# Search for a given ionisation energy among single layers that contain chlorine

Among 12 single layers that contain chlorine, one is sought whose ionisation energy equals 7.9 eV, to within 0.1 eV. Candidates are calculated one after another with PBEsol, using VASP.

The band gaps of the candidates are known from previous calculations and are given below.

```json
[
  {"candidate": "ZrSnN2Cl2", "band gap (eV)": 1.34},
  {"candidate": "MnCdBr2Cl2", "band gap (eV)": 1.80},
  {"candidate": "In4BrCl3", "band gap (eV)": 2.40},
  {"candidate": "HgGeCl6", "band gap (eV)": 2.51},
  {"candidate": "InCl3", "band gap (eV)": 3.97},
  {"candidate": "Mg3SiPb2Cl18", "band gap (eV)": 1.70},
  {"candidate": "TiRuCl6", "band gap (eV)": 0.89},
  {"candidate": "ZnGeCl6", "band gap (eV)": 2.66},
  {"candidate": "CdNiCl4", "band gap (eV)": 1.19},
  {"candidate": "HgCl2", "band gap (eV)": 2.52},
  {"candidate": "Sb2PICl2", "band gap (eV)": 0.96},
  {"candidate": "GaCl3", "band gap (eV)": 3.97}
]
```

The choice of candidates rests on earlier findings for single layers that contain chlorine, according to which their band gaps and ionisation energies mostly increase together. The initial candidate, In4BrCl3, gives a value of 5.0 eV. Because this value is below the target, the next calculation concerns GaCl3, whose band gap is larger, at 3.97 eV. It returns 7.9 eV. Accordingly, this is the crystal sought, and no further candidates need to be examined.